# Target lattice parameter c for NiPdSiGe (Pmm2): a scan over pressure

We seek the pressure for which the lattice parameter c of NiPdSiGe (Pmm2) equals 4.973 Å within 0.001 Å. The calculations are done with PBE using Quantum ESPRESSO. Runs were possible only at the settings 0, 1.5, 3 and 4.5 GPa.

Run one is at 0 GPa, with a result of 4.984 Å. The value obtained so far is too high. Since pressure usually shortens the lattice parameters, the search moves to 3 GPa. This run gives 4.972 Å. The result falls within the tolerance. In total, the search took two runs. The exact target of 4.973 Å would lie at roughly 2.75 GPa, by interpolation between the runs.